**Picking a candidate from crystals of space group P-1 with a given volume per atom**

We have 14 crystals of space group P-1 and want the one whose volume per atom is 31.188 Å³, give or take 0.900 Å³. Each candidate is calculated separately with r2SCAN+D3(BJ) in VASP. The mean atomic mass is already known for every candidate, as listed below.

```
candidate	mean atomic mass (u)
HfSnCl8	58
CuSiH12N2O6	10
ZrHfS4	66
As2PH5O10	19
NiH12C12N2Cl4	12
Bi4Sb2Te3Se4S2	123
As3H5O10	22
CuGeH12N2O6	12
PCl2	34
MnS2	40
Sb2Te2Se	116
NbS2Br2	63
Cd3Br4Cl2	81
Sn3Se2S4	71
```

Looking at earlier results for crystals of space group P-1, the ones with a higher mean atomic mass mostly show a larger volume per atom, so the mean atomic mass serves as a guide in the choice. The calculation for CuSiH12N2O6, the first candidate, gives 6.623 Å³. The result is below the target, so I moved to a crystal with a higher mean atomic mass, namely Sb2Te2Se (116 u). That gives 30.867 Å³. So this crystal is the one, found after two runs.